At what share of Ge replaced by C does the volume per atom of SiGe (wurtzite) reach 12.67 Å³, within 0.60 Å³? We answer this with PET-MAD-S 1.6 calculations in UPET. Calculations can only be run at the following settings: 0, 25, 50, 75 and 100 %.

The first run, at 25 %, gives 18.14 Å³. The value is above the target. With only one point the direction is unclear, so a second run at 75 % was made, giving 12.52 Å³. That falls within the tolerance, which ends the search after two runs.